# Finding the biaxial strain in the (111) plane at which CdS (zinc blende) reaches a target mean nearest-neighbour distance

Calculations with PET-MAD-S 1.6+D3(BJ) in UPET were used to determine the biaxial strain in the (111) plane at which CdS (zinc blende) attains a mean nearest-neighbour distance of 2.526 Å, within 0.001 Å. Within this study, runs can be made at -0.75, 0, +0.75 and +1.5 % and at no other setting.

At 0 %, the initial calculation yields 2.531 Å.

At this stage the result was too high. It is known that stretching a crystal usually moves its atoms apart, so -0.75 % was chosen next, giving 2.525 Å. This lies within the tolerance, and the search for 2.526 Å ended after two runs.